**Finding the biaxial strain in the (001) plane that gives Co2P (antifluorite) the wanted volume per atom**

For Co2P (antifluorite), we search for the biaxial strain in the (001) plane that gives a volume per atom of 10.80 Å³, with a tolerance of 0.02 Å³. The calculations use LDA in SIESTA 5.4.2. The settings we are able to run are 0, +0.75, +1.5 and +2.25 %, and no others.

The first run, at +1.5 %, gives 11.04 Å³.
It helps to remember that stretching a crystal usually gives it more volume. Our value is too high, so +0.75 % is the next setting on the right side, and it gives 10.92 Å³.
A straight line through the last two runs reaches the target at about 0.00 %. The nearest setting available is 0 %, which gives 10.80 Å³.
The result lies within the tolerance, which completes the search.